At which pressure does Be2PtRu (P4/mmm) have a lattice parameter a of 2.769 Å, within 0.001 Å? This is determined with PBEsol calculations in the unnamed plane-wave code. Permitted settings for the runs are 0, 2, 4, 6 and 8 GPa. Intermediate values are not available.

The search begins at 2 GPa, with a result of 2.765 Å.

The value is too low. Since pressure usually shortens the lattice parameters, the next run uses 0 GPa, which gives 2.772 Å. Look at 0 GPa and 2 GPa. No other setting lies between them. The target of 2.769 Å falls between their results. But both results miss the tolerance. So the search ends with 0 GPa as the closest, at 2.772 Å. Drawing a straight line between the two results gives about 0.9 GPa.